Question: which of 13 films that contain germanium has an ionisation energy of 4.12 eV, within 0.07 eV? The ionisation energy is calculated for one candidate at a time, with r2SCAN in VASP 6.6.1. The crystal structures were relaxed beforehand with PBEsol. The table below gives the band gap of the candidates as found in earlier calculations.

| candidate | crystal structure | film | band gap (eV) |
|---|---|---|---|
| SiGeSn2(11-20) | R3m | 6.4 Å, H-capped | 1.35 |
| Ag2GeS3(100) | Cmc2_1 | 11.7 Å | 1.44 |
| Ge7C(11-20) | P3m1 | 9.5 Å | 0.20 |
| Si2GeSnC2(010) | Cm | 6.9 Å | 0.38 |
| Mg6SiGe2(001) | Immm | 20.2 Å | 0.51 |
| Ge4SnTe2S3(11-20) | R3m | 6.0 Å | 0.62 |
| GeSnO4(010) | Cmmm | 6.6 Å | 1.80 |
| GeSnTeS(11-20) | R3m | 8.3 Å | 0.83 |
| Si3Ge(001) | P2/m | 6.7 Å, H-capped | 1.27 |
| GeSnTe2(110) | P4/mmm | 12.2 Å | 0.33 |
| Ge3C(11-20) | P3m1 | 7.2 Å | 0.18 |
| Ge2SnTe2Se(010) | Cm | 6.3 Å | 0.53 |
| GeTe(11-20) | R3m | 12.5 Å | 0.71 |

For films that contain germanium, earlier results link a larger band gap with a higher ionisation energy in most cases. Candidates are picked with this in mind.

For Ge4SnTe2S3(11-20), taken first, the ionisation energy is 4.76 eV. To bring the value down, GeSnTe2(110) is chosen (band gap 0.33 eV, smaller). Result: 4.14 eV. This crystal fits the target, and the search ends after two runs.